**Screening of crystals that contain hafnium by maximum zone-centre phonon frequency without LO shift**

The aim was to find which of 10 crystals that contain hafnium had a maximum zone-centre phonon frequency without LO shift of 312 cm⁻¹, within 10 cm⁻¹. The maximum zone-centre phonon frequency without LO shift was calculated with PET-MAD-S 1.6+D3(BJ) in UPET for one candidate at a time. The table below gives the known mean atomic mass of each candidate.

| candidate | mean atomic mass (u) |
|---|---|
| ZrHfF8 (C222) | 42.17 |
| SrLi2HfGe2 (P-62m) | 70.88 |
| HfSnSe2S2 (P-3m1) | 86.54 |
| HfPtSe4 (P2/m) | 114.91 |
| HfS2 (CdI2 type) | 80.87 |
| Hf2Se3S (P3m1) | 104.33 |
| HfSeS (C2/m) | 96.51 |
| Hf3Si3N8 (C2) | 52.27 |
| ZrHf2Se3S3 (P3m1) | 86.81 |
| HfPdSi (Pnma) | 104.33 |

In earlier results for crystals that contain hafnium, crystals whose mean atomic mass was higher mostly had a lower maximum zone-centre phonon frequency without LO shift. Candidates were chosen with this in mind.

1. SrLi2HfGe2 was calculated first, and its maximum zone-centre phonon frequency without LO shift was found to be 423 cm⁻¹.
2. To lower the result, a candidate with a higher mean atomic mass was selected, namely HfS2 (80.87 u). It gave 324 cm⁻¹.
3. A linear estimate based on the last two results gave a mean atomic mass of about 82.08 u. The candidate HfSnSe2S2, with 86.54 u, was closest and resulted in 359 cm⁻¹.
4. For HfSnSe2S2, the result moved in the wrong direction, so the mean atomic mass alone did not determine the outcome. As the value exceeded the target, the next candidate was HfSeS, whose mean atomic mass was higher at 96.51 u. The result was 308 cm⁻¹.

The value agreed with the target of 312 cm⁻¹, so this crystal was taken as the one sought.